Among 12 crystals that contain gallium, we look for a minimum direct gap of 3.231 eV within 0.100 eV, calculating one candidate after another with PBEsol in the unnamed plane-wave code.

Earlier calculations give the volume per atom of each candidate:

| candidate | volume per atom (Å³) |
|---|---|
| Al4GaP5 (I-4) | 20.401 |
| YSc8Ga2InN12 (C2/m) | 11.328 |
| InGaZnO4 (R3m) | 11.670 |
| NbGaO4 (P2/c) | 10.590 |
| AlGaIn2N4 (I-4) | 12.982 |
| Al2Ga2SiO8 (C2/m) | 10.158 |
| Ga5InN6 (P3m1) | 12.021 |
| Ga2In2AsP3 (Cm) | 23.253 |
| Ga4SbP3 (Cm) | 21.998 |
| Sc3ZnGaCdO8 (R3m) | 11.955 |
| Al2GaInN4 (P3m1) | 11.884 |
| Al3GaInN5 (R3m) | 11.608 |

Among crystals that contain gallium, a larger volume per atom has mostly gone with a smaller minimum direct gap in earlier results, and the search uses this as a guide. Starting with Al2Ga2SiO8, we obtain 3.563 eV. The result exceeds the target. We move to a larger volume per atom and take Al3GaInN5 (11.608 Å³), which yields 1.086 eV. From the last two results, a linear estimate points to a volume per atom of roughly 10.352 Å³. Among those left, NbGaO4 is closest with 10.590 Å³. It returns 3.247 eV. With this, the crystal that was looked for is found.